Using VASP 6.6.1 with PBEsol, runs at several values of the strain along [100] under uniaxial stress are made until the transverse strain of ZrHfO4 (P2_1/m) is within 0.010 % of 0.113 %. Runs are available only at the following settings: -1, -0.5, +0.5 and +1 %.

The first calculation is done at −0.5 % and comes out at 0.056 %. The value so far is too low. Since a crystal that is stretched in one direction usually shrinks across it, the next setting to try is −1 %, and it gives 0.114 %. This result is close enough to the target of 0.113 %, and the search stops after two runs.